The task is to find the thickness of a film with (11-20) faces for which the surface energy of Nb2CN (R-3m) equals 2.047 J/m², allowing 0.007 J/m². Runs are done with SevenNet-0 in SevenNet 0.13.0. The available settings are 4.7, 6.3, 7.8 and 9.4 Å. No runs are possible between or beyond them.

Starting at 4.7 Å gives 2.111 J/m².

An end setting was used first and its value is too high. Only one side is left to search, and 6.3 Å comes next, with 2.047 J/m². Inside the tolerance, so search finished. Total: two runs.